# Searching among crystals of space group F-43m that contain oxygen for a wanted band gap

Which of 10 crystals of space group F-43m that contain oxygen has a band gap of 2.8 eV, within 0.2 eV? We calculate the band gap one candidate at a time with PBEsol+U in VASP. For each candidate, the mean atomic mass is known in advance:

```json
[
  {"candidate": "SnSiO4", "mean atomic mass (u)": 35},
  {"candidate": "ZnGa4CdO8", "mean atomic mass (u)": 42},
  {"candidate": "MgZnRh4O8", "mean atomic mass (u)": 45},
  {"candidate": "ZnAl4CdO8", "mean atomic mass (u)": 30},
  {"candidate": "SiGeO4", "mean atomic mass (u)": 27},
  {"candidate": "MgZnCo4O8", "mean atomic mass (u)": 32},
  {"candidate": "BaSrZrTiO6", "mean atomic mass (u)": 46},
  {"candidate": "SiCO4", "mean atomic mass (u)": 17},
  {"candidate": "MgZnIr4O8", "mean atomic mass (u)": 70},
  {"candidate": "CaSO4", "mean atomic mass (u)": 23}
]
```

For crystals of space group F-43m that contain oxygen, earlier results show that the band gap is mostly smaller where the mean atomic mass is higher. We let this guide the search.

1. For MgZnIr4O8, the first crystal calculated, the band gap is 0.8 eV.
2. That's too low, so next is a crystal with a lower mean atomic mass: BaSrZrTiO6, at 46 u. It gives 2.7 eV.

The value is within the tolerance, so the search ends with this crystal after two runs.